# Control of the lattice parameter c of ZrAl3 (I4/mmm) by pressure

We searched for the pressure at which the lattice parameter c of ZrAl3 (I4/mmm) equals 16.9654 Å to within 0.0200 Å. All runs used r2SCAN as implemented in VASP. No setting other than 0, 2.5, 5 and 7.5 GPa is accessible to the calculations.

The starting point was 0 GPa, which gave 17.2152 Å.

So far the result is too high. It is known that pressure usually shortens the lattice parameters. The search therefore moves to 5 GPa. There the value is 16.9591 Å.

This lies within the tolerance of the target value. No further runs are needed.

Between the runs, the value of 16.9654 Å would be reached at roughly 4.88 GPa.